Crystals that contain gallium: search by elastic constant C11

The goal is to find, among 11 crystals that contain gallium, one with an elastic constant C11 of 149.66 GPa ± 5.00 GPa. Each candidate is calculated with MACE-MPA-0 in MACE 0.3.16. Earlier calculations give the following values of formation energy for the candidates.

| candidate | formation energy (eV/atom) |
|---|---|
| GaBiSbAs (R3m) | 0.062 |
| Ga3InSb4 (R3m) | -0.139 |
| LiGa4Fe6 (R-3m) | -0.152 |
| Ti2GaCuS6 (R3) | -0.872 |
| GaCuSi2O6 (R3) | -2.082 |
| Ca3GaN3 (P4/mmm) | -0.739 |
| Ga2In3Sb4As (R3m) | -0.121 |
| GaCoCu2 (Heusler) | 0.046 |
| GaInSb2 (R3m) | -0.127 |
| AlGaS3 (R32) | -0.738 |
| TbZn2Ga (Heusler) | -0.295 |

The choice of candidate follows a trend seen in earlier results for crystals that contain gallium: a higher formation energy mostly comes with a lower elastic constant C11.

The first candidate is GaCoCu2, with an elastic constant C11 of 124.37 GPa.

Since the value is too low, we choose GaInSb2, whose formation energy is lower at -0.127 eV/atom. The result is 78.11 GPa.

This runs against the rule of thumb. The result for GaInSb2 lies further from the target, so the formation energy does not tell the whole story. Since the value is too low, we choose AlGaS3, whose formation energy is lower at -0.738 eV/atom. The result is 148.53 GPa.

The search therefore ends here, with this crystal as the one sought.